GeO2 (rutile): choosing the shear strain between [001] and [110] to reach a given mean nearest-neighbour distance

To find the shear strain between [001] and [110] that gives GeO2 (rutile) a mean nearest-neighbour distance of 1.8602 Å within 0.0020 Å, I ran a series of HSE06 calculations with the unnamed code. Only a fixed set of settings could be run, namely 0, +2.25, +4.5 and +6.75 %.

I began at 0 %, which gave 1.8723 Å.

Since the first result, taken at the outermost setting, was too high, only one direction was left to explore. The next run used +2.25 % and returned 1.8644 Å.

A linear estimate from the last two results puts the target near +3.4 %. I used the closest available setting, +4.5 %, which gave 1.8568 Å.

This search found no suitable setting. For the neighbouring settings +2.25 % and +4.5 %, the results lie on either side of 1.8602 Å, each outside the tolerance. I take +4.5 %, at 1.8568 Å, as the closest, and linear interpolation suggests about +3.5 %.